Using rev-vdW-DF2 in CP2K, we look for the shear strain between [11-20] and [0001] at which InCuAg2 (P3m1) has a Fermi velocity of 10.17 ×10⁵ m/s, give or take 0.01 ×10⁵ m/s. Calculations are only available at the following settings: 0, +2.25, +4.5 and +6.75 %.

The first run, at 0 %, gives 10.46 ×10⁵ m/s. A first run at the outermost setting gave a value that was too high. The only way to go from there is toward the other end, so we tried +4.5 % next and got 10.26 ×10⁵ m/s. Drawing a straight line through the last two results puts the target at about +6.5 %. We run at +6.75 %, the closest setting available, and get 10.17 ×10⁵ m/s. We have our answer: +6.75 %, with a result of 10.17 ×10⁵ m/s. That took three runs.